I sought the strain along [001] under uniaxial stress at which the phonon-limited hole mobility at 300 K of HfPtGe (half-Heusler) comes to 234 cm²/(V s) with a tolerance of 4 cm²/(V s), running PBEsol calculations in Quantum ESPRESSO 7.5 at several settings. Mobilities combine HSE06 bands (VASP) with GGA electron–phonon couplings (Quantum ESPRESSO). Calculations are available only at the following settings: 0, +0.8, +1.6 and +2.4 %.

A first calculation at 0 % yields 194 cm²/(V s). I began at one end of the range of settings, and the result there was too low. All remaining candidates lie on the opposite side, so the second run uses +0.8 %. It gives 207 cm²/(V s). From the last two runs, a linear estimate puts the target at roughly +2.46 %. At +2.4 %, the nearest available setting, the result is 266 cm²/(V s). A linear estimate from the last two results places the target near +1.53 %. I therefore ran at +1.6 %, the closest setting available, which gives 232 cm²/(V s). The result falls within the tolerance, and four runs were enough to reach it.

The table below lists all the runs described above, in the order in which I made them.

```
strain (%)  hole mobility at 300 K (cm²/(V s))
0                                          194
0.8                                        207
2.4                                        266
1.6                                        232
```